Setting the biaxial strain in the (010) plane to match a wanted density for Li4IrRuO6 (C2)

The question here is at which biaxial strain in the (010) plane the density of Li4IrRuO6 (C2) reaches 6.501 g/cm³, within 0.010 g/cm³. We answer it with PET-OMat-S+D3(BJ) calculations in UPET. Calculations are possible at 0, +0.8, +1.6 and +2.4 %, and at no other settings.

To begin, we calculate at 0 %. The result is 6.570 g/cm³.

The current result is too high. It is known that stretching a crystal usually lowers its density, so the search continues with +0.8 %. This gives 6.499 g/cm³.

That is close enough to 6.501 g/cm³, and the search ends after two runs.